### Search over strain along [001] under uniaxial stress for a chosen band gap in CuPN2 (I-42d)

Aim: find the strain along [001] under uniaxial stress at which CuPN2 (I-42d) has a band gap of 2.04 eV, within 0.01 eV. Calculations with r2SCAN in the unnamed code. Runs can be set up at -3.6, -2.4, -1.2 and 0 %. Intermediate settings are not possible.

Run 1, at 0 %, gives 2.13 eV. The starting setting was the end of the available range, and its value was too high. The search can move in one direction only. Next: -2.4 %, giving 2.07 eV. A straight line through the last two runs reaches the target at about -3.6 %. Nearest available setting -3.6 %: 2.04 eV. That meets the target 2.04 eV within tolerance. Search stopped after three runs.

The table gives every run in order of execution.

```
strain (%)  band gap (eV)
0                    2.13
-2.4                 2.07
-3.6                 2.04
```